Finding the biaxial strain in the (001) plane that gives ZnGeN2 (P2_1/c) a chosen mean nearest-neighbour distance

The aim here is to find the biaxial strain in the (001) plane at which the mean nearest-neighbour distance of ZnGeN2 (P2_1/c) reaches 1.902 Å, to within 0.001 Å. This was done with calculations using PBEsol in GPAW. For this part of the report, the only settings that could be modelled were -1.5, -0.75, 0, +0.75 and +1.5 %.

The first run, at 0 %, gives 1.898 Å. It is known that stretching a crystal usually moves its atoms apart. As the result up to this point was too low, this pointed towards +1.5 %, which gave 1.905 Å. The last two runs, joined by a straight line, point to about +0.86 %. At +0.75 %, the closest setting to that, the value is 1.902 Å. This is close enough to 1.902 Å to meet the tolerance, and so the search ended.